Among 12 crystals of space group I4/mmm that contain oxygen, a crystal with a minimum direct gap of 0.247 eV, within 0.060 eV, was sought. Candidates were calculated one after another using LDA in Quantum ESPRESSO.

For each candidate, formation energy was available from earlier calculations and is shown here.

\begin{tabular}{lr}
\hline
candidate & formation energy (eV/atom) \\
\hline
Sc2SeO2 & -3.19 \\
Ba2LiLaTi4O12 & -3.44 \\
La2Ti3Ag2O10 & -2.99 \\
La2Zr3Ag2O10 & -3.01 \\
Ca2LiLaTi4O12 & -3.43 \\
Li4WO4 & -2.13 \\
Cu4WO4 & -0.95 \\
Ba2ScGaO4F2 & -3.33 \\
Nb2O5 & -2.82 \\
La2Hf3Ag2O10 & -3.10 \\
Sr2LiLaTi4O12 & -3.47 \\
Bi2SeO2 & -1.16 \\
\hline
\end{tabular}

Candidates were picked using a trend seen in earlier results for crystals of space group I4/mmm that contain oxygen, where those with a higher formation energy mostly showed a smaller minimum direct gap.

For the first candidate, Ba2LiLaTi4O12, the calculated minimum direct gap was 1.894 eV. The value was too high. The search moved to a higher formation energy with Li4WO4 (-2.13 eV/atom), which gave 0.627 eV. The result was above the target, so the next candidate had a higher formation energy. This was Bi2SeO2 (-1.16 eV/atom), which gave 1.517 eV. Against the rule of thumb, the value for Bi2SeO2 lay further from the target, so formation energy was not all that counted. More candidates followed. Since the last result exceeded the target, Cu4WO4 was tried next, as its formation energy of -0.95 eV/atom was higher. It gave 0.269 eV. The search ended with Cu4WO4, which gave 0.269 eV and met the target of 0.247 eV.